As3H5O10 (P-1): finding the share of As replaced by P that gives a chosen band gap

The aim here is to find the share of As replaced by P that gives As3H5O10 (P-1) a band gap of 5.40 eV, within 0.10 eV. I ran the calculations with rev-vdW-DF2 in Quantum ESPRESSO. The settings are limited to 0, 33.3, 66.7 and 100 %, so any run has to use one of them.

I started at 33.3 %, which gave 3.43 eV. The result lies below the target, but one run says nothing about the direction, so I added a run at 66.7 %. That gave 3.81 eV. That moved toward the target without reaching it. I continued to 100 % and got 5.43 eV. Since this lies within the tolerance, no further runs were needed. The search took three runs in total. Exactly 5.40 eV would be reached at about 99.4 %, by interpolation between the runs.